# Finding a suitable bulk modulus among crystals of two elements

Which of 9 crystals of two elements has a bulk modulus of 108 GPa, to within 7 GPa? We calculate the bulk modulus for one candidate at a time, using CHGNet 0.3.0 in the chgnet package.

The table below lists the volume per atom of each candidate, taken from earlier calculations.

| candidate | structure | volume per atom (Å³) |
|---|---|---|
| SiO2 | P3_221 | 13.82 |
| Mg2Si | antifluorite | 21.46 |
| Ni3Sb | Cu3Au type | 12.92 |
| Al2O3 | R3m | 9.29 |
| CdS | zinc blende | 26.20 |
| Au3Pd | P-6m2 | 17.43 |
| AlIr | CsCl type | 13.72 |
| TiO2 | P4_2/mnm | 10.69 |
| Cd3Pd | Cu3Au type | 19.28 |

We can use earlier results for crystals of two elements here: those with a larger volume per atom mostly have a lower bulk modulus, so this guides the choice.

The first candidate is Ni3Sb. Its bulk modulus comes out as 196 GPa. The result is above the target, so the next candidate should have a larger volume per atom. We choose Cd3Pd, with 19.28 Å³, and get 84 GPa. A straight line through the last two results puts the target at a volume per atom of about 17.92 Å³. Of the crystals left, Au3Pd comes nearest, with 17.43 Å³, and it gives 117 GPa. Let us take stock after three runs. The results and the rule we followed both point to volume per atom between 17.43 Å³ and 19.28 Å³ for the crystal we are looking for. Unfortunately, no untried candidate lies in that window, and so we stop. For the record, Au3Pd came closest, with 117 GPa.